We look for the thickness of a film with (100) faces at which the density of states near the Fermi level of CrP2 (C2/m) reaches 0.442 states/eV per atom, within 0.020 states/eV per atom, using PBEsol in SIESTA. Structural relaxation was done separately, with r2SCAN. We can run at 3.5, 7.1, 10.6 and 14.1 Å only.

A first run at 14.1 Å returns 0.385 states/eV per atom.

Starting from an extreme setting left just one direction open once the first value proved too low. Next in line is 10.6 Å, which yields 0.447 states/eV per atom. This lies within the tolerance of the target, so the search ends after two runs.